Exercise: at which share of Sr replaced by Ba does the lattice parameter a of SrNbO3 (cubic perovskite) reach 5.7424 Å, within 0.0040 Å? Calculations with PBEsol in Quantum ESPRESSO answer this. The search is restricted to 0, 33.3, 66.7 and 100 %, since no other settings can be run.

Start at 0 %: the result is 5.6821 Å. Since the first run sat at the end of the range and came out too low, the search can move in one direction only. Step: 33.3 %, giving 5.7144 Å.

By a straight line through the last two runs, the target lies at about 62 %. Running 66.7 %, the closest available, yields 5.7423 Å. This lies within the tolerance, so the search ends after three runs.